At which pressure does the mean nearest-neighbour distance of In2AuSb2 (P-3m1) reach 3.122 Å, within 0.002 Å? Calculations with SevenNet-l3i5 in SevenNet answer this. Runs are available only at 0, 0.5, 1 and 2 GPa.

The run at 0 GPa comes first and gives 3.160 Å. It is known that pressure usually brings the atoms closer together. The value so far being too high, 0.5 GPa was chosen next and gave 3.151 Å. By a straight line through the two latest values, the target lies at about 2.11 GPa. At 2 GPa, the nearest setting, the result is 3.121 Å. The value is close enough to the target, so no further run is needed. The search took three runs.